For LaN (rock salt) we search for the biaxial strain in the (001) plane that gives a mean nearest-neighbour distance of 2.61 Å within 0.01 Å. Each run is an r2SCAN calculation in VASP. Runs are possible only at 0, +1, +2 and +3 %.

Starting point: 0 %, which gives 2.65 Å. The first run sat at one end of the available range and came out too high, so only settings on one side remain. The next run uses +1 % and gives 2.63 Å. Drawing a straight line through the last two points puts the target near +2.0 %. So we go to +2 %, which gives 2.61 Å. That is close enough to 2.61 Å to count, so the search ends after three runs.